At which biaxial strain in the (0001) plane does the mean nearest-neighbour distance of GeTe (R3m) reach 2.8450 Å, within 0.0020 Å? I ran PBEsol calculations in GPAW to find out. The runs are limited to the following settings: -1.6, -0.8, 0, +0.8 and +1.6 %.

First run at 0 %: 2.8272 Å. The value so far is too low. Since stretching a crystal usually moves its atoms apart, the next run goes to +0.8 %, which gives 2.8388 Å. Drawing a straight line through the last two results puts the target near +1.23 %. I ran the nearest setting, +1.6 %, and got 2.8503 Å. This search ends without a match. The target, 2.8450 Å, falls between the results for the neighbouring settings +0.8 % and +1.6 %, and neither is close enough. +1.6 % comes nearest, with 2.8503 Å. A linear estimate puts the target at roughly +1.23 %.